Which of 12 crystals that contain gallium has an estimated Vickers hardness of 3.53 GPa, within 0.30 GPa, is examined here with PET-OMat-S in UPET 0.3.1, the estimated Vickers hardness being calculated for one candidate at a time.

The bulk modulus of each candidate, known from earlier calculations, is listed in the following table.

```json
[
  {"candidate": "Al2Ga4As3P3", "structure": "Pm", "bulk modulus (GPa)": 68.83},
  {"candidate": "Ga3In5Sb8", "structure": "I-4m2", "bulk modulus (GPa)": 38.14},
  {"candidate": "Ga2InAsP2", "structure": "Imm2", "bulk modulus (GPa)": 63.70},
  {"candidate": "Ga6SbP5", "structure": "P3m1", "bulk modulus (GPa)": 66.46},
  {"candidate": "AlGa2In2N5", "structure": "I-4m2", "bulk modulus (GPa)": 148.77},
  {"candidate": "Al5GaAsPN4", "structure": "P3", "bulk modulus (GPa)": 124.54},
  {"candidate": "AlGaBAs3", "structure": "P3m1", "bulk modulus (GPa)": 75.38},
  {"candidate": "AlGa2InSb4", "structure": "P-4m2", "bulk modulus (GPa)": 41.84},
  {"candidate": "AlGaIn2As3P", "structure": "Pmm2", "bulk modulus (GPa)": 57.45},
  {"candidate": "Ga7Sb2As2P3", "structure": "R3m", "bulk modulus (GPa)": 58.05},
  {"candidate": "Al3GaSbAs3", "structure": "R3m", "bulk modulus (GPa)": 59.35},
  {"candidate": "GaIn3SbAs3", "structure": "R3m", "bulk modulus (GPa)": 47.34}
]
```

Earlier results for crystals that contain gallium show that those with a higher bulk modulus mostly have a higher estimated Vickers hardness. This trend was used to guide the choice of candidates. For Ga7Sb2As2P3, the first crystal calculated, the estimated Vickers hardness comes out as 5.42 GPa. This result is too high, so a crystal with a lower bulk modulus is taken next: Ga3In5Sb8, with a bulk modulus of 38.14 GPa. It gives 2.97 GPa. A linear estimate from the two most recent results suggests a bulk modulus of roughly 42.69 GPa. The closest candidate left is AlGa2InSb4, at 41.84 GPa, which yields 3.64 GPa. This crystal is therefore the one that was sought, and the search was concluded after three runs.